I searched for the biaxial strain in the (001) plane that gives CrMoO6 (Amm2) a mean nearest-neighbour distance of 1.690 Å, accepting a deviation of 0.001 Å. All runs used PET-OMAD-S with UPET 0.3.1. Calculations can only be run at the following settings: 0, +1.2, +2.4 and +3.6 %.

At 0 %, the calculation gives 1.682 Å.

At this point the result is too low. It is known that stretching a crystal usually moves its atoms apart, so the search moves to +1.2 %. This gives 1.686 Å.

A straight line through the last two runs reaches the target at about +2.4 %. The nearest available setting is +2.4 %, which gave 1.690 Å.

This agrees with 1.690 Å within the tolerance, so no further runs are needed.